The minimum direct gap of Cs2Zn3SeN2 (P6/mmm) as a function of the pressure

To determine the pressure at which Cs2Zn3SeN2 (P6/mmm) attains a minimum direct gap of 1.08 eV, within 0.03 eV, a series of HSE06@PBE calculations was carried out in GPAW 26.7.0. The crystal structures used in these calculations had previously been relaxed with PBE. Only the settings 0, 1.5, 3 and 4.5 GPa can be examined, as the runs are restricted to these values.

Starting at 0 GPa, the calculation gives 0.99 eV. With the first run placed at one end of the range of settings and its result too low, the remaining candidates all lay on one side, and the following run, at 1.5 GPa, gave 1.15 eV. The search thus closes without a match. The results at 0 GPa and 1.5 GPa lie on either side of the target of 1.08 eV, with 1.5 GPa the nearer at 1.15 eV, but neither is within the tolerance. Joining the two results by a straight line puts the target at approximately 0.8 GPa.